The target was an effective electron mass of 0.09 mₑ, within 0.01 mₑ. The candidates were 14 crystals with the wurtzite structure. I calculated one at a time, with r2SCAN in GPAW 26.7.0. Below is what earlier calculations give for the minimum direct gap of each candidate.

```
candidate  minimum direct gap (eV)
BeSe                         4.580
GaSb                         0.463
BAs                          2.452
ZnTe                         1.883
GaN                          2.323
ZnS                          2.813
BeS                          5.640
BeO                          8.339
MgS                          4.144
CdS                          1.606
SiC                          4.491
ZnO                          1.245
CdSe                         1.088
BP                           2.900
```

I chose by minimum direct gap. In earlier results for crystals with the wurtzite structure, crystals with a larger minimum direct gap mostly have a larger effective electron mass. I started with BeS, which gave 0.42 mₑ. Too high. Next was CdSe, with a smaller minimum direct gap of 1.088 eV. The result was 0.10 mₑ. This one fits, so I stopped here.